Searching crystals of three elements for a chosen maximum instantaneous d-shell moment

To find which of 14 crystals of three elements reached a maximum instantaneous d-shell moment of 0.85 μB, within 0.09 μB, candidates were calculated singly with PBEsol+DMFT in w2dynamics. The atomic positions and cells came from an earlier relaxation with PBEsol. The calculations assume a paramagnet at 600 K.

Previous calculations supplied the starting point, namely the maximum lasting d-shell moment of each candidate, listed here.

```json
[
  {"candidate": "GaCo4Ni3 (P4/mmm)", "max. lasting moment of a d shell (μB)": 0.86},
  {"candidate": "AlFe2Sn (Heusler)", "max. lasting moment of a d shell (μB)": 0.36},
  {"candidate": "FeCN2 (Cmcm)", "max. lasting moment of a d shell (μB)": 3.69},
  {"candidate": "MnInPd2 (Heusler)", "max. lasting moment of a d shell (μB)": 3.97},
  {"candidate": "Fe6Ge2C (P-62m)", "max. lasting moment of a d shell (μB)": 1.52},
  {"candidate": "Fe2CoPt (I4/mmm)", "max. lasting moment of a d shell (μB)": 2.11},
  {"candidate": "TaNbFe6 (P4/mmm)", "max. lasting moment of a d shell (μB)": 0.76},
  {"candidate": "Mg2VO3 (C2/m)", "max. lasting moment of a d shell (μB)": 2.87},
  {"candidate": "HfTiCu3 (P4mm)", "max. lasting moment of a d shell (μB)": 0.35},
  {"candidate": "Ti3Co4Ag (C2/m)", "max. lasting moment of a d shell (μB)": 0.24},
  {"candidate": "Co2NiAg (P4/mmm)", "max. lasting moment of a d shell (μB)": 1.47},
  {"candidate": "Sc2CoSn (P4/mmm)", "max. lasting moment of a d shell (μB)": 0.44},
  {"candidate": "PdPt3Se8 (R-3)", "max. lasting moment of a d shell (μB)": 0.06},
  {"candidate": "FeCo2Pt (P4/mmm)", "max. lasting moment of a d shell (μB)": 2.28}
]
```

Earlier results for crystals of three elements showed that those with a larger maximum lasting d-shell moment mostly had a larger maximum instantaneous d-shell moment, and this guided the choice.

The calculation for FeCo2Pt, the first candidate, gave 2.63 μB. With the result too high, the next pick was PdPt3Se8, whose maximum lasting d-shell moment was smaller at 0.06 μB. It gave 0.88 μB. This crystal met the target, and the search ended there.